Calculations with PET-OMat-S in UPET were used to determine the biaxial strain in the (001) plane at which EuB6 (Pm-3m) attains a mean nearest-neighbour distance of 1.9116 Å, within 0.0020 Å. Within this study, runs can be made at 0, +1, +2 and +3 % and at no other setting.

We started at 0 %, which gives 1.8682 Å. At this stage the result was too low. It is known that stretching a crystal usually moves its atoms apart, so +1 % was chosen next, giving 1.8826 Å. From a straight line through the two most recent points, the target lies at roughly +3.0 %. At +3 %, the closest setting available, we obtain 1.9124 Å. This lies within the tolerance, and the search for 1.9116 Å ended after three runs.